The aim is to find which of 14 single layers has an electron affinity of 3.493 eV, to within 0.100 eV. The electron affinity is calculated for one candidate at a time with r2SCAN in GPAW. The geometries used here are not relaxed with the same method as the properties. They come from an earlier relaxation with PBEsol. The band gap of each candidate is known from earlier calculations and is listed below.

```json
[
  {"candidate": "TiCdBr6", "band gap (eV)": 1.784},
  {"candidate": "HgSbSe2S", "band gap (eV)": 1.107},
  {"candidate": "Na2SnH6O6", "band gap (eV)": 4.732},
  {"candidate": "SbBrO", "band gap (eV)": 2.064},
  {"candidate": "In3Se2S", "band gap (eV)": 2.250},
  {"candidate": "MnPbI2Cl2", "band gap (eV)": 2.945},
  {"candidate": "ZrHfP2ICl", "band gap (eV)": 1.361},
  {"candidate": "Na2SnH6S6", "band gap (eV)": 3.174},
  {"candidate": "Na2SnH6Se6", "band gap (eV)": 2.358},
  {"candidate": "GaTe", "band gap (eV)": 1.875},
  {"candidate": "YBrO", "band gap (eV)": 5.439},
  {"candidate": "ZnCdCl4", "band gap (eV)": 4.904},
  {"candidate": "InSe", "band gap (eV)": 2.115},
  {"candidate": "MgBi2Se4", "band gap (eV)": 1.119}
]
```

For single layers, previous results indicate that the electron affinity is mostly smaller where the band gap is larger, and the search makes use of this. GaTe is taken first, and its electron affinity is 3.676 eV. Since the result is above the target, InSe is chosen next for its larger band gap of 2.115 eV. Its result is 3.548 eV. That matches the target of 3.493 eV to within tolerance, so this crystal is the one sought, found after two runs.